### Screening crystals of two elements by effective electron mass

The task is to find, among 11 crystals of two elements, the one with an effective electron mass of 0.499 mₑ within 0.010 mₑ. Calculations with r2SCAN in GPAW treat the candidates one by one.

Earlier calculations give the band gap of each candidate, as the following table lists.

\begin{tabular}{lrr}
\hline
candidate & structure & band gap (eV) \\
\hline
TlCl & rock salt & 2.63 \\
Si3Ge11 & Cm & 0.68 \\
In2O3 & C2/m & 1.53 \\
CaCl2 & Pnnm & 6.03 \\
GeO2 & rutile & 2.32 \\
Li2S & Pn-3m & 3.36 \\
AlAs & zinc blende & 1.82 \\
Mg2Pb & antifluorite & 0.30 \\
RbBr & rock salt & 4.89 \\
RbI & rock salt & 4.45 \\
InF3 & R-3c & 5.08 \\
\hline
\end{tabular}

The search relies on a trend from earlier results for crystals of two elements: where the band gap is larger, the effective electron mass is mostly larger as well.

Starting with Li2S, the search obtains 0.424 mₑ.

The result falls short of the target. The search moves to a larger band gap and takes RbI (4.45 eV), which gives 0.348 mₑ.

The step to RbI goes the wrong way despite the rule of thumb. The band gap guides the search only roughly. Since the value lies below the target, the search picks CaCl2, whose band gap of 6.03 eV is larger. It gives 0.925 mₑ.

A straight line through the last two results puts the target at a band gap of about 4.86 eV. Among the remaining candidates, RbBr comes nearest (4.89 eV) and gives 0.387 mₑ.

A linear estimate from the last two results places the target near a band gap of 5.13 eV. The closest candidate left is InF3, at 5.08 eV, which yields 0.499 mₑ.

The crystal therefore fits the target, which ends the search.